WGePbO6 (P2), band gap. Want 4.861 eV, within 0.007 eV. Will scan pressure. HSE06@PBE calculations in GPAW. Note on geometry. Relaxed earlier with PBEsol, a different method. The available settings are 0, 0.5, 1 and 2 GPa. Nothing in between can be run.

Started at 0 GPa. Result: 4.875 eV.

Too high at the first run, which sat at the edge of the settings. So we can only go one way. The next run uses 1 GPa. Result: 4.794 eV.

Target lies between the results at 0 GPa and 1 GPa. Next: 0.5 GPa, in between. It gives 4.839 eV.

Target 4.861 eV sits between 0 GPa and 0.5 GPa. No available setting in between. Neither result is within the tolerance. Closest: 0 GPa, 4.875 eV. Straight-line estimate for the target: about 0.19 GPa.